We search among 15 crystals of four elements for a crystal with a Debye temperature of 159.83 K, within 20.00 K. We calculate the Debye temperature for one candidate at a time with MACE-MPA-0 in MACE 0.3.16. Earlier calculations give the following values of mean nearest-neighbour distance for the candidates.

```
candidate    structure  mean nearest-neighbour distance (Å)
Rb3KSeS4           R3m                                 2.80
Li8SiGeO8         Amm2                                 1.84
Ti3Ta2CuRu4       P4mm                                 2.67
ZrHfCoP         P2_1/m                                 2.49
Ta3Nb3V2N8        P3m1                                 2.18
Al4CoNi3Si4     P2_1/m                                 2.34
Al3Ga3As2P4         Cm                                 2.40
TiGe2SnO6          R3m                                 1.96
Hg6TeSe4S         P3m1                                 2.70
CoNiPtSi6         Imm2                                 2.35
La4AlCuO8         C2/m                                 2.10
Li2TaNbO6         P4/m                                 2.07
MgSnAsP            R3m                                 2.52
Na2Al3AgO6        C2/c                                 2.06
ZnPb2Se2S           Cm                                 2.57
```

The choice of candidates follows a trend seen in earlier results for crystals of four elements. In these, a larger mean nearest-neighbour distance usually comes with a lower Debye temperature.

1. The first candidate is Al3Ga3As2P4, whose Debye temperature comes out at 397.93 K.
2. This is too high, so we turn to a crystal with a larger mean nearest-neighbour distance: Rb3KSeS4, with a mean nearest-neighbour distance of 2.80 Å, gives 152.46 K.

The crystal thus meets the target of 159.83 K, and no further candidate is needed.